Target: minimum direct gap of 1.94 eV, tolerance 0.20 eV. Candidates: 13 crystals of three elements. Method: GLLB-SC. Program: GPAW 26.7.0. Calculations are made one candidate at a time. The geometries are those obtained from an earlier relaxation with PBEsol.

Known values of mean atomic mass for all candidates:

```
candidate	structure	mean atomic mass (u)
ZrTiO4	R-3m	33.8
B4SbAs3	Cm	48.7
NbAlO4	P-42_1m	30.6
TiSiO4	Cmmm	23.3
AgGaS2	I-42d	60.4
GaAl3N4	Cm	25.8
Sc2AlN3	C2/c	26.5
MgZnO2	R-3m	30.4
Cd4TeSe3	P3m1	101.8
Ag3AsSe3	R3c	90.8
CaSO4	F-43m	22.7
SiGeO4	Cmmm	27.5
ZrP2S6	Fdd2	38.4
```

The choice is guided by earlier results for crystals of three elements: in these, the minimum direct gap is mostly smaller where the mean atomic mass is higher. The search begins with Cd4TeSe3, which gives 0.71 eV. To raise the result, Ag3AsSe3 is chosen, whose mean atomic mass is lower (90.8 u). Its value is 1.45 eV. The value is too low. B4SbAs3, with its lower mean atomic mass of 48.7 u, is calculated next and yields 1.67 eV. Since the value falls short of the target, the search moves to a lower mean atomic mass. ZrP2S6, at 38.4 u, gives 3.66 eV. Outcome: no match. Expected range of mean atomic mass, derived from the results so far and the search rule: 38.4 u to 48.7 u. Untried candidates within this range: none. Closest computed value: 1.67 eV, for B4SbAs3. Runs performed: four runs.